Adjusting biaxial strain in the (001) plane to reach a set density in GeSnO4 (P2_1/c)

This search looked for the biaxial strain in the (001) plane that brought the density of GeSnO4 (P2_1/c) to 6.25 g/cm³, with a tolerance of 0.01 g/cm³, using PBE in GPAW 26.7.0. The set of settings at which runs could be made was restricted to -0.8, 0, +0.8 and +1.6 %.

The search began at 0 %, which gave 6.38 g/cm³.

Because stretching a crystal usually lowers its density, a result that was too high indicated which side to search next. The workflow ran +1.6 % and obtained 6.25 g/cm³. This value was accepted as within the tolerance, which ended the search.